This search covers 14 single layers. The goal is an effective hole mass of 0.381 mₑ, within 0.070 mₑ. Each candidate is calculated in turn with rev-vdW-DF2 in Quantum ESPRESSO. Previously calculated values of the minimum direct gap are shown below. Each row is one candidate.

\begin{tabular}{lr}
\hline
candidate & minimum direct gap (eV) \\
\hline
As3H5O10 & 3.32 \\
Pb2TeSe & 0.94 \\
W2TeSe3 & 1.45 \\
Al2InTlBr8 & 2.38 \\
AgBiP2Se6 & 1.46 \\
Sn2SbS2I3 & 1.21 \\
Ge2PBr & 1.21 \\
ZnSnSeS & 2.03 \\
CdPSe3 & 1.56 \\
WMo3O12 & 2.07 \\
MoS2 & 1.74 \\
WTe2 & 1.11 \\
In2BrCl & 2.46 \\
GeP & 1.71 \\
\hline
\end{tabular}

Among single layers, a larger minimum direct gap usually goes with a larger effective hole mass. The search uses this to pick the next candidate.

1. The first candidate is Ge2PBr. Its effective hole mass comes out as 0.537 mₑ.
2. This is too high. So a crystal with a smaller minimum direct gap is next: WTe2, with 1.11 eV. It gives 0.417 mₑ.

This crystal is the one that was searched for.